Adjustment of share of Cu replaced by Ag to reach a chosen volume per atom for CuCSN (R3m)

For CuCSN (R3m), the share of Cu replaced by Ag is sought at which the volume per atom comes to 23.45 Å³, with a tolerance of 0.30 Å³. Each run uses HSE06 as implemented in the unnamed plane-wave code. The available runs are restricted to the settings 0, 33.3, 66.7 and 100 %.

The search starts at 66.7 %, where the result is 21.53 Å³. The result lies below the target. To establish the direction, a second calculation is carried out at 33.3 %, which yields 19.63 Å³.

The last change went in the wrong direction. The next run is therefore placed on the other side, at 100 %, and gives 23.64 Å³. The result agrees with the target of 23.45 Å³ within the tolerance, so no further run is needed.